### Screening films with (0001) faces for a target work function

The goal is a work function of 4.550 eV, within 0.070 eV. We test 13 films with (0001) faces one by one, using PBEsol in VASP 6.6.1.

For each candidate, the mean nearest-neighbour distance is known from earlier calculations. The values are as follows.

| candidate | crystal structure | film | mean nearest-neighbour distance (Å) |
|---|---|---|---|
| CdAg3(0001) | P6_3/mmc | 4.7 Å | 2.88 |
| CuAu2(0001) | P-3m1 | 19.8 Å | 2.65 |
| La2Al3In3(0001) | – | 9 Å, In at the surface | 2.95 |
| Ni(0001) | hcp | 10.0 Å | 2.43 |
| Rh(0001) | hcp | 13.2 Å | 2.64 |
| Mg(0001) | R-3m | 20.8 Å | 3.16 |
| Zr3Ti2(0001) | – | 13 Å, Ti at the surface | 2.94 |
| Ga2InAu2(0001) | P6_3/mmc | 19.3 Å | 2.63 |
| Zr(0001) | P6/mmm | 5.2 Å | 2.87 |
| Co2Ni(0001) | CdI2 type | 6.0 Å | 2.43 |
| Ni3S2(0001) | R32 | 4.7 Å | 2.16 |
| Ag(0001) | hcp | 9.5 Å | 2.85 |
| Cu3Sn(0001) | P6_3/mmc | 8.5 Å | 2.60 |

The choice follows a trend from earlier results for films with (0001) faces: where the mean nearest-neighbour distance is larger, the work function is mostly smaller. We start with CuAu2(0001). It gives 4.964 eV. Since the value is too high, we try Ag(0001). Its mean nearest-neighbour distance of 2.85 Å is larger. The result is 4.635 eV. A linear estimate from the last two results points to a mean nearest-neighbour distance near 2.90 Å. The closest remaining candidate is CdAg3(0001) (2.88 Å). Its result is 4.563 eV. The target is met by CdAg3(0001), at 4.563 eV. In total, we made three runs.